Using LDA in GPAW 26.7.0, we vary the number of layers for WSeS (P-3m1) until its band gap comes to 1.00 eV, within 0.05 eV. We can run the calculations at 1, 2, 3 and 4 layers, and at no other settings.

Our first run is at 4 layers. It yields 0.79 eV. Starting from an extreme setting gave a value that is too low. That leaves settings on one side only, and the next run, with 2 layers, gives 1.03 eV. That is close enough to the target of 1.00 eV, and the search stops.